At which biaxial strain in the (0001) plane does the density of Si5Ge6Sn (P3m1) reach 3.87 g/cm³, within 0.01 g/cm³? We answer this with GFN1-xTB calculations in tblite. We can only run the calculation at the following settings: -1.5, 0, +1.5 and +3 %.

The starting run at +1.5 % comes out at 3.96 g/cm³. So far the result is too high. We know that stretching a crystal usually lowers its density, and this tells us which side to move to. The next setting is +3 %, and it gives 3.87 g/cm³. Since this lies within the tolerance, we stop here.